## Shortest interatomic distance of Al2O3 (corundum) as a function of pressure

Below, the pressure is varied for Al2O3 (corundum) until its shortest interatomic distance lies within 0.001 Å of 1.867 Å. The calculations were done in the unnamed code with PBEsol. Results can be looked up for the settings -2, -1, 0, 0.9, 2.1, 4.5, 9, 15, 22.5 and 30 GPa, but not for any intermediate setting.

The first run, at 0.9 GPa, gives 1.859 Å. The value so far is too low. Since pressure usually brings the atoms closer together, the next run moves to 0 GPa, which gives 1.861 Å. A linear estimate from the last two runs puts the target near -2.70 GPa. We use the closest available setting, -2 GPa, and get 1.867 Å. This is within the tolerance, so the search stops here.